### Searching crystals of four elements for a wanted minimum direct gap

The question is which of 13 crystals of four elements has a minimum direct gap of 1.388 eV, within 0.060 eV. It is answered by calculating the minimum direct gap of the candidates one by one, with PBEsol in GPAW. The following table lists the mean atomic mass of each candidate, which is already known.

| candidate | mean atomic mass (u) |
|---|---|
| Mg4ZrSnO8 (F-43m) | 31.08 |
| CsTiTlH6 (P3m1) | 43.47 |
| Sr3NbAlO7 (I4mm) | 41.23 |
| TlBiTeSe (R3m) | 154.98 |
| AlIn3SbP3 (R3m) | 73.27 |
| Cs2SeI3Br3 (R3m) | 107.24 |
| TiAl2PbO6 (I-42m) | 40.50 |
| MgCd5TeSe5 (Cm) | 92.40 |
| CsLaCdN2 (Cmc2_1) | 82.45 |
| ZnCd2Hg2S5 (Cm) | 85.17 |
| Zn3Cd2HgTe6 (P3m1) | 115.60 |
| AlCdPS (R3m) | 50.61 |
| HfGe2SnO8 (P2/m) | 47.54 |

For crystals of four elements, the mean atomic mass and the minimum direct gap have mostly moved in opposite directions in earlier results: a higher mean atomic mass went with a smaller minimum direct gap. The next candidate is chosen on this basis.

First, Sr3NbAlO7 is calculated, and a value of 0.643 eV is found. The value is too low. The next candidate is therefore Mg4ZrSnO8, whose mean atomic mass of 31.08 u is lower, and 2.635 eV is found for it. From the last two results, a straight line suggests a mean atomic mass of about 37.43 u. The candidate closest to this is TiAl2PbO6, with 40.50 u, and a value of 1.368 eV is found. The target of 1.388 eV is met by TiAl2PbO6, for which 1.368 eV is obtained. In total, three runs were needed.